**A crystal with a chosen transverse speed of sound from among crystals of space group P4mm**

Among 14 crystals of space group P4mm, we look for one whose transverse speed of sound comes to 3.597 km/s within 0.080 km/s, calculating the transverse speed of sound with PET-OMat-S in UPET 0.3.1 for one candidate after another. The table below gives the volume per atom of every candidate, taken from earlier calculations.

<table>
<tr><th>candidate</th><th>volume per atom (Å³)</th></tr>
<tr><td>Ni2PdPt</td><td>13.19</td></tr>
<tr><td>FeNiPtMo</td><td>13.52</td></tr>
<tr><td>TiVMnRu</td><td>13.28</td></tr>
<tr><td>Cu3Se2</td><td>17.01</td></tr>
<tr><td>GaCoAgAu</td><td>15.25</td></tr>
<tr><td>Al2Ni2PtRu</td><td>12.93</td></tr>
<tr><td>NbCr2WN2</td><td>11.04</td></tr>
<tr><td>Pd2SiGe</td><td>15.29</td></tr>
<tr><td>NbAlNiCu</td><td>13.61</td></tr>
<tr><td>TaNi2Si</td><td>12.84</td></tr>
<tr><td>TiNbCr2N2</td><td>10.94</td></tr>
<tr><td>Ti2CuRh</td><td>14.71</td></tr>
<tr><td>ScTaMnCo</td><td>14.84</td></tr>
<tr><td>TiCoAg2</td><td>15.79</td></tr>
</table>

Earlier results for crystals of space group P4mm show that those with a larger volume per atom mostly have a lower transverse speed of sound. This guides the choice among the candidates.

The first candidate is Ti2CuRh, whose transverse speed of sound comes out as 2.768 km/s. To raise the result, a crystal with a smaller volume per atom is chosen, namely TaNi2Si at 12.84 Å³, and it yields 1.863 km/s. The result for TaNi2Si has moved away from the target, against the rule of thumb, so the volume per atom cannot be all that counts. The search nevertheless goes on. Being too low, this points towards a smaller volume per atom. The candidate TiNbCr2N2, with a volume per atom of 10.94 Å³, gives 4.577 km/s. The last two results, read as a straight line, place the target at a volume per atom of about 11.63 Å³. This points to NbCr2WN2, the nearest of the remaining candidates at 11.04 Å³, which gives 3.646 km/s. This meets the target 3.597 km/s within the tolerance, and the search among the crystals concludes after four runs.